Among 11 films that contain lanthanum, the crystal with an ionisation energy of 6.34 eV, within 0.10 eV, was searched for by calculating candidates individually with PBE in CP2K.

For reference, the previously calculated band gap of each candidate is given in the table.

```
candidate,crystal structure,film,band gap (eV)
LaAlO3(100),I4/mcm,8.1 Å,3.76
LaBO3(010),P2_1/m,10.3 Å,4.00
LaCuO2(11-20),R-3m,9.6 Å,2.01
La2S2O(010),Pnma,8.2 Å,2.23
LaLuO3(010),P2_1/m,5.6 Å,2.39
NaLaO2(001),I4_1/amd,11.4 Å,2.26
LaScO3(001),Pnma,11.4 Å,3.64
LaH3(110),Fm-3m,5.9 Å,0.76
LaLu2YO6(11-20),–,"8 Å, Y at the surface",2.58
LaNbSi2O8(100),I-4m2,10.4 Å,2.30
Na2La2Sb2O(100),Imm2,9.4 Å,0.34
```

Earlier data for films that contain lanthanum suggest that the band gap and the ionisation energy vary together: where the band gap is larger, the ionisation energy is mostly higher as well. The choice of candidates followed this pattern.

The search started with LaAlO3(100), yielding 6.11 eV.

The result lies below the target. The next candidate, LaBO3(010), has a larger band gap (4.00 eV) and gave 6.34 eV.

This crystal thus satisfies the target of 6.34 eV and concludes the search.